The question is which biaxial strain in the (001) plane brings the mean nearest-neighbour distance of K3Nb2BiO9 (P4mm) to 2.221 Å, within 0.002 Å. Calculations with PBE in VASP answer it. Runs are available only at 0, +1.2, +2.4 and +3.6 %.

The first run, at 0 %, gives 2.187 Å. The value is too low. Since stretching a crystal usually moves its atoms apart, the next setting is +2.4 %, which gives 2.209 Å. A straight line through the last two runs reaches the target at about +3.7 %. The nearest available setting, +3.6 %, gives 2.220 Å. The target is 2.221 Å, and this result is within tolerance. The search ends after three runs.